We're looking among 10 selenium vacancies in crystals that contain selenium for one with a defect formation energy of 2.00 eV, to within 0.06 eV. We work through them one by one, using PBE+D3(BJ) in VASP. From earlier calculations we already know the maximum shift of a host atom for every candidate. The table lists them.

| candidate | crystal structure | defect | max. shift of a host atom (Å) |
|---|---|---|---|
| BiSb3Te3Se3 | Cm | Se vacancy (next to 2 Bi and 4 Sb), cell of 29 atoms | 0.4 |
| InSe | P-6m2 | Se vacancy (site 2 of 2), cell of 31 atoms | 0.3 |
| InSb3Se6 | R3m | Se vacancy (site 6 of 6), cell of 29 atoms | 0.4 |
| WMoSe2S2 | P3m1 | Se vacancy (site 2 of 4), cell of 35 atoms | 0.1 |
| Nb2W2Se3S5 | P3m1 | Se vacancy (site 1 of 3), cell of 35 atoms | 0.4 |
| W3MoSe4S4 | Pmm2 | Se vacancy (next to 1 Mo and 2 W), cell of 23 atoms | 0.1 |
| Sn2Se3S | P3m1 | Se vacancy (site 3 of 3), cell of 23 atoms | 0.6 |
| Sn4Se3S5 | Pm | Se vacancy (site 2 of 3), cell of 23 atoms | 0.6 |
| MoSeS | P3m1 | Se vacancy (site 2 of 4), cell of 35 atoms | 0.0 |
| ZrHfSe4 | P-3m1 | Se vacancy (next to 3 Hf), +1.5% biaxial strain in the (0001) plane, cell of 23 atoms | 0.1 |

For selenium vacancies in crystals that contain selenium, a larger maximum shift of a host atom has mostly gone with a lower defect formation energy in earlier results, so that's a useful guide here.

We start with the Se vacancy in WMoSe2S2, and its defect formation energy comes out at 2.79 eV.

Since the result is above the target, we pick the Se vacancy in InSe with its larger maximum shift of a host atom of 0.3 Å. That gives 2.34 eV.

Too high. Next is the Se vacancy in BiSb3Te3Se3, whose maximum shift of a host atom is larger at 0.4 Å, and it gives 2.03 eV.

This one meets the target of 2.00 eV within the tolerance, which makes it the crystal we were after.